# Matching a target minimum direct gap among crystals that contain gallium

The aim is to find, among 12 crystals that contain gallium, one with a minimum direct gap of 4.585 eV, give or take 0.200 eV. Candidates are calculated one by one with PBEsol in the unnamed plane-wave code.

From previous calculations, the formation energy of every candidate is known. The table lists them.

| candidate | structure | formation energy (eV/atom) |
|---|---|---|
| GaAlP2 | Pmn2_1 | -0.4861 |
| GaPO4 | I-4 | -2.1788 |
| AlGa2InAs4 | Amm2 | -0.2950 |
| Al3Ga2AsP4 | R3m | -0.4762 |
| GaIn3P4 | R3m | -0.2332 |
| AlGaIn4P6 | Cm | -0.2859 |
| Al2GaN3 | P6_3mc | -1.1714 |
| Al3GaIn2As6 | P3m1 | -0.3039 |
| Na2GaInS4 | I-4 | -0.9218 |
| MgGa2SiN4 | I-42m | -0.9049 |
| Ga3In2P5 | I-4m2 | -0.3052 |
| Al4Ga4As5P3 | Pm | -0.4039 |

The choice is guided by a trend seen earlier for crystals that contain gallium: those with a higher formation energy tend to have a smaller minimum direct gap. The search opens with GaIn3P4, and the result is 0.490 eV. Too low, so the next pick has a lower formation energy. That is GaPO4, at -2.1788 eV/atom, and it comes out at 5.059 eV. Above target. Next is Al2GaN3, chosen for its higher formation energy (-1.1714 eV/atom), and it gives 3.142 eV. The results so far, together with the search rule, narrow the wanted formation energy to between -2.1788 eV/atom and -1.1714 eV/atom. Unfortunately, no candidate left to try falls there, so the search ends here. The closest value we saw was 5.059 eV, for GaPO4.